Which of 14 crystals of two elements has a transverse speed of sound of 1.83 km/s, within 0.09 km/s? The transverse speed of sound is calculated with PBEsol in Quantum ESPRESSO, one candidate at a time.

Known mean nearest-neighbour distance of the candidates, from earlier calculations, is listed below.

| candidate | mean nearest-neighbour distance (Å) |
|---|---|
| Nb7Au (Im-3m) | 2.82 |
| Ni3Si (Cu3Au type) | 2.45 |
| In2Te5 (I4/m) | 2.86 |
| TaW (Fd-3m) | 2.78 |
| RuGe (CsCl type) | 2.60 |
| Be2Ge (antifluorite) | 2.31 |
| LaTl3 (Cu3Au type) | 3.38 |
| CaCu5 (P6/mmm) | 2.53 |
| LiI (wurtzite) | 2.74 |
| Nb2Mo (I4/mmm) | 2.76 |
| MgAu (CsCl type) | 2.82 |
| BaGe (Cmcm) | 3.01 |
| MgAu3 (Cu3Au type) | 2.88 |
| Fe3Pt (Cu3Au type) | 2.60 |

Earlier results for crystals of two elements show that those with a larger mean nearest-neighbour distance mostly have a lower transverse speed of sound. This guides the choice here.

First: Nb2Mo, with a transverse speed of sound of 2.62 km/s. The result exceeds the target, so the search moves to a larger mean nearest-neighbour distance: BaGe (3.01 Å) yields 1.83 km/s. This crystal is the one looked for, found after two runs.